Search for the biaxial strain in the (001) plane that sets the mean nearest-neighbour distance of Mg2ZnCdTe4 (Cm)

For Mg2ZnCdTe4 (Cm), the biaxial strain in the (001) plane is sought at which the mean nearest-neighbour distance equals 2.700 Å to within 0.002 Å. Each run uses PBEsol in VASP. The available settings are limited to -1.5, 0, +1.5 and +3 %.

A first calculation at 0 % gives 2.713 Å.
The value so far is too high. Since stretching a crystal usually moves its atoms apart, the next setting is -1.5 %, which gives 2.700 Å.
The result lies within the tolerance, so the search stops here.